# Films that contain fluorine screened for a prescribed ionisation energy

This section describes a search among 11 films that contain fluorine for an ionisation energy of 9.11 eV, with a tolerance of 0.20 eV. Calculations are performed with HSE06@PBE in GPAW, one candidate at a time. The geometries are those obtained from an earlier relaxation with r2SCAN. For each candidate, the band gap obtained in earlier calculations is shown below.

<table>
<tr><th>candidate</th><th>crystal structure</th><th>film</th><th>band gap (eV)</th></tr>
<tr><td>LuF3(11-20)</td><td>P-3m1</td><td>7.7 Å</td><td>9.203</td></tr>
<tr><td>AgHF2(11-20)</td><td>R-3m</td><td>7.4 Å</td><td>3.949</td></tr>
<tr><td>CsKF2(110)</td><td>P4/mmm</td><td>8.6 Å</td><td>6.208</td></tr>
<tr><td>LuOF(0001)</td><td>R-3m</td><td>12.4 Å</td><td>6.143</td></tr>
<tr><td>CaZnBiF(100)</td><td>P4/nmm</td><td>8.4 Å</td><td>0.551</td></tr>
<tr><td>Rb2SiF6(110)</td><td>Fm-3m</td><td>12.2 Å</td><td>8.729</td></tr>
<tr><td>SrF2(110)</td><td>fluorite</td><td>8.2 Å</td><td>7.498</td></tr>
<tr><td>BeF2(0001)</td><td>P3_121</td><td>8.8 Å</td><td>9.442</td></tr>
<tr><td>BaSrF4(100)</td><td>P4/nmm</td><td>8.4 Å</td><td>7.432</td></tr>
<tr><td>CaZnF4(001)</td><td>I4_1/a</td><td>5.5 Å</td><td>7.526</td></tr>
<tr><td>NaMoO3F(010)</td><td>P2_1/m</td><td>3.7 Å</td><td>5.707</td></tr>
</table>

For films that contain fluorine, it is known from earlier results that a larger band gap is mostly accompanied by a higher ionisation energy. This trend is used to select the next candidate.

As the first candidate, AgHF2(11-20) is calculated, and its ionisation energy comes out as 7.74 eV. This result is below the target, so a crystal with a larger band gap is taken next: NaMoO3F(010), whose band gap is 5.707 eV. It gives 9.19 eV. The search ends here, since this crystal reaches the target of 9.11 eV within the tolerance after two runs.